The question considered here is which biaxial strain in the (11-20) plane brings the mean nearest-neighbour distance of AlGaBAs3 (P3m1) to 2.291 Å, to within 0.001 Å. It is answered by calculations in GPAW with WC. Runs were possible at 0, +1, +2 and +3 % only, and the discussion below is confined to these settings.

At 0 %, the initial calculation yields a value of 2.269 Å. At +1 %, the calculation gives 2.276 Å. This setting was selected because the preceding value was too low and because stretching a crystal usually moves its atoms apart. A linear estimate based on the last two runs places the target near +3.1 %. The closest setting that can be used is +3 %, and there the result is 2.291 Å. This lies within the tolerance, and the search therefore ends after three runs.

The table that follows records each run in turn, from the first to the last.

| strain (%) | mean nearest-neighbour distance (Å) |
|---|---|
| 0 | 2.269 |
| 1 | 2.276 |
| 3 | 2.291 |